Which of 11 crystals of space group C2 has a band gap of 3.902 eV, within 0.200 eV? The band gap is calculated with PBEsol in Quantum ESPRESSO 7.5, one candidate at a time. The mean nearest-neighbour distance of each candidate, known from earlier calculations, is listed below.

\begin{tabular}{lr}
\hline
candidate & mean nearest-neighbour distance (Å) \\
\hline
Y2TaNbO8 & 1.954 \\
Al2GaIn5S8 & 2.447 \\
Ti2GeO6 & 1.772 \\
RhRu & 2.634 \\
La4SeSO12 & 1.926 \\
ZrSnSe2S2 & 2.451 \\
YAl2Ga2InN6 & 1.977 \\
Ge4PbO9 & 1.817 \\
In2CuAgTe2Se2 & 2.528 \\
Al3BiO6 & 1.774 \\
HfSi3O8 & 1.646 \\
\hline
\end{tabular}

For crystals of space group C2, earlier results indicate that the band gap is mostly smaller where the mean nearest-neighbour distance is larger. The choice of candidates follows this.

The search begins with La4SeSO12. Its band gap is 3.698 eV. The value is too low, so we turn to Al3BiO6, whose mean nearest-neighbour distance is smaller at 1.774 Å. Its result is 3.502 eV. Contrary to the rule of thumb, Al3BiO6 lies further from the target. The mean nearest-neighbour distance alone does not decide the result, and the search goes on. Being below the target, this calls for a smaller mean nearest-neighbour distance. HfSi3O8, at 1.646 Å, gives 5.129 eV. From a straight line through the two latest results, the target corresponds to a mean nearest-neighbour distance of roughly 1.743 Å. Among the remaining crystals, Ti2GeO6 (1.772 Å) is closest. Its result is 3.848 eV. This crystal meets the target of 3.902 eV within the tolerance, and the search stops.